Ga3In3SbAs5 (Cm): determination of the strain along [010] under uniaxial stress that yields a specified volume per atom

For Ga3In3SbAs5 (Cm), the strain along [010] under uniaxial stress was sought at which the volume per atom equals 27.60 Å³ to within 0.01 Å³, using GPAW with PBE. Runs can be carried out at 0, +0.75, +1.5 and +2.25 % and at no other settings.

At +1.5 %, the first calculation yielded 27.80 Å³.

As the result is too high and stretching a crystal usually gives it more volume, the search was moved accordingly. With 0 %, 27.60 Å³ was obtained. The target of 27.60 Å³ is thereby met within the tolerance, and the search was stopped.